Sought: the thickness of a film with (10-10) faces that brings the minimum direct gap of CdSe (wurtzite) to 1.37 eV, within 0.03 eV. Each run uses PBE in VASP. Before these calculations, all structures had been relaxed with PBEsol. The choice is limited to 3.7, 7.5, 11.2 and 14.9 Å, since calculations are possible at these settings and at no others.

The search begins at 11.2 Å, with a result of 1.21 eV. That is too low, and one run does not show which way to go, so a second run follows at 3.7 Å. It gives 1.75 eV. With the target between the results at 3.7 Å and 11.2 Å, the run at 7.5 Å follows and gives 1.37 eV. That result is within the tolerance, and the search stops after three runs.